Screening zinc-doped crystals that contain silicon for their substitution energy

We look among 13 zinc-doped crystals that contain silicon for one with a substitution energy of 3.3 eV, within 0.1 eV. The substitution energy is calculated with PET-OMat-S in UPET 0.3.1, one candidate after another. For each candidate, the change in volume per atom is already known from earlier calculations, and we list it below.

```
candidate    crystal structure                      defect  change in volume (%)
CoSi                     P2_13  Zn-doped, cell of 32 atoms                   0.8
Pt2MoSi3                Pmc2_1  Zn-doped, cell of 24 atoms                   0.2
CoNi3Si8                  Pmmm  Zn-doped, cell of 24 atoms                   3.4
NbPt2Si3                Pmc2_1  Zn-doped, cell of 24 atoms                   0.5
CoNiSi4                 P4/mmm  Zn-doped, cell of 24 atoms                   3.7
Ni3PtSi2Ge2               Amm2  Zn-doped, cell of 32 atoms                   1.8
Pt4SiGe                   C2/m  Zn-doped, cell of 24 atoms                   0.2
CoSi2                 fluorite  Zn-doped, cell of 24 atoms                   2.6
MgSi                       P-1  Zn-doped, cell of 36 atoms                  -0.7
AlMoSi                  P3_212  Zn-doped, cell of 27 atoms                   0.1
SiC                   wurtzite  Zn-doped, cell of 36 atoms                   1.2
Co2PdPtSi2               P-4m2  Zn-doped, cell of 24 atoms                  -0.1
Co4Si3Ge                    R3  Zn-doped, cell of 32 atoms                   1.9
```

To guide the choice, we rely on earlier results for zinc-doped crystals that contain silicon: in these, a larger change in volume per atom is mostly found together with a higher substitution energy.

The search opens with Zn-doped MgSi, which gives 0.7 eV.

We are below the target, so a crystal with a larger change in volume per atom comes next. For Zn-doped Co4Si3Ge, with 1.9 %, the value is 2.2 eV.

Since the value is too low, we choose Zn-doped CoNi3Si8, which has a larger change in volume per atom of 3.4 %. The calculation yields 3.0 eV.

Too low. Following the rule of thumb, we move to a larger change in volume per atom and calculate Zn-doped CoNiSi4 (3.7 %), which gives 3.3 eV.

The search ends with Zn-doped CoNiSi4, whose value of 3.3 eV meets the target after four runs.